At which biaxial strain in the (001) plane does the band gap of LaTaO4 (Cmc2_1) reach 3.659 eV, within 0.009 eV? This is determined by calculations with WC in Quantum ESPRESSO. Prior to these calculations, all structures were relaxed with PBE. No settings other than -3.6, -2.4, -1.2 and 0 % were considered in the calculations.

The search is started at 0 %, where 3.382 eV is obtained. The extreme setting used first gave too low a value. Consequently, only the settings on one side were left to be tried, and the run with -1.2 % followed, yielding 3.513 eV. The last two runs, joined by a straight line, place the target at about -2.5 %. At -2.4 %, the nearest setting available, 3.655 eV is obtained. This value lies within the tolerance, so the search was concluded after three runs.